We sought the strain along [0001] under uniaxial stress at which the band gap of SiSnC2 (P6_3mc) reaches 1.216 eV, within 0.005 eV, using WC calculations in PySCF. Prior to these calculations, all structures were relaxed with PBE. Within this study, runs can be made at -1.5, -1, -0.5 and 0 % and at no other setting.

A first calculation at 0 % results in 1.111 eV. -0.5 % was tried next, because the first run, made at the end of the range of settings, gave a value that was too low and left candidates on one side only. It gave 1.147 eV.

At -1.5 %, the setting closest to the linear estimate of -1.46 %, the result is 1.216 eV. This lies within the tolerance, and the search for 1.216 eV ended after three runs.